At which pressure does P4SeS5 (Cm) have a density of 3.222 g/cm³, within 0.010 g/cm³? Calculations with PBE+D3(BJ) in the unnamed plane-wave code provide the answer. We cannot choose the setting freely, because runs are possible only at 0, 0.5, 1 and 2 GPa.

Our first run is at 0 GPa. It gives 3.159 g/cm³. As pressure raises the density, and the present value is too low, the search moves towards 1 GPa. With this setting we obtain 3.282 g/cm³. From a straight line through the two latest points, the target should lie near 0.51 GPa. The closest setting available, 0.5 GPa, yields 3.225 g/cm³. This result is close enough to the target of 3.222 g/cm³, and the search stops after three runs.

Each run mentioned above appears in the table that follows, in the sequence in which it was carried out.

```
pressure (GPa)  density (g/cm³)
0                         3.159
1                         3.282
0.5                       3.225
```